Finding the biaxial strain in the (001) plane at which Ga2AsP (P-4m2) reaches a target band gap

The aim here is to find the biaxial strain in the (001) plane at which the band gap of Ga2AsP (P-4m2) equals 0.81 eV to within 0.01 eV. The calculations use PBEsol as implemented in VASP 6.6.1. Calculations are available only at -3, -2, -1 and 0 %.

A first calculation at 0 % yields 1.05 eV. A value that is too high at the extreme setting of the range leaves only one direction open. The search continued with −2 % and obtained 0.92 eV. A straight line through the last two runs reaches the target at about −3.7 %. The nearest available setting is −3 %, which gives 0.80 eV. The value falls within the tolerance, which ends the search after three runs.